The aim was to find the share of Se replaced by S that brings the lattice parameter c of PbSe2 (I4/mcm) to 7.7681 Å, within 0.0100 Å. I calculated it with TPSS in VASP. The answer has to come from runs at 0, 25, 50, 75 and 100 %, as I cannot run at any other setting.

A first calculation at 100 % gives 7.5210 Å. The first run was at an extreme setting and gave a value that was too low. Only settings on one side of it remain, so I continued with 75 %, which gives 7.5888 Å. A straight line through the last two runs reaches the target at about 9 %. The nearest setting available is 0 %, which gives 7.7742 Å. I accepted this value, since it lies within the tolerance, and made no further runs.